We run VASP with PBE at several values of the biaxial strain in the (001) plane until the volume per atom of Ga6P5N (C222) lies within 0.1 Å³ of 19.6 Å³. We restrict the calculations to the settings -1.2, 0, +1.2 and +2.4 %, since the setup admits no others.

The first run, at 0 %, gives 19.1 Å³.

The current value is too low. Since stretching a crystal usually gives it more volume, the search moves to +1.2 %, which gives 19.3 Å³.

A straight line through the last two runs reaches the target at about +3.0 %. The nearest available setting is +2.4 %, and it gives 19.6 Å³.

This lies within the tolerance, and the search ends after three runs.